The aim was to identify, among 11 crystals of space group Amm2, a crystal whose mean nearest-neighbour distance equals 3.024 Å to within 0.050 Å. Calculations at the PBEsol level were run with VASP 6.6.1 for one candidate at a time. The following table lists the candidates together with their known mean atomic mass.

| candidate | mean atomic mass (u) |
|---|---|
| Tl2BrCl | 131 |
| BaNa3Sr2P3 | 53 |
| Ta2AsP | 117 |
| ZnHg3Se4 | 123 |
| VMoO5 | 32 |
| VWO5 | 45 |
| ZrTi7N4 | 40 |
| Ti3Ga2Pd3B | 68 |
| B4PN3 | 15 |
| Ba3CdO4 | 74 |
| V2Si3Ge | 43 |

Since, for crystals of space group Amm2, a higher mean atomic mass has mostly been accompanied by a larger mean nearest-neighbour distance in earlier results, candidates are chosen with this in view.

For VWO5, calculated first, the result was 1.869 Å. A result below the target was obtained, so Tl2BrCl was selected, having a higher mean atomic mass of 131 u. The calculation gave 3.014 Å. This crystal meets the tolerance and is recorded as the result of the search, which required two runs.